For ZnPbTe2 (R-3m), we look for the pressure that gives a lattice parameter a of 4.3107 Å (within 0.0060 Å). Calculations with PET-OMat-S in UPET will tell us. Our choice is limited to 0, 1, 2, 3 and 4 GPa. Any other setting is outside what we can compute.

Our starting point is 3 GPa. There the value is 4.2569 Å. Physics tells us that pressure usually shortens the lattice parameters. The value is too low, so we step to 2 GPa. The result is 4.2845 Å. Fit a straight line to the last two points. The target falls at roughly 1.1 GPa. So we run at 1 GPa, the nearest setting. We get 4.3135 Å. That meets the tolerance. No further runs are needed.

Below, each run appears once, in the order in which it was made.

```
pressure (GPa),a (Å)
3,4.2569
2,4.2845
1,4.3135
```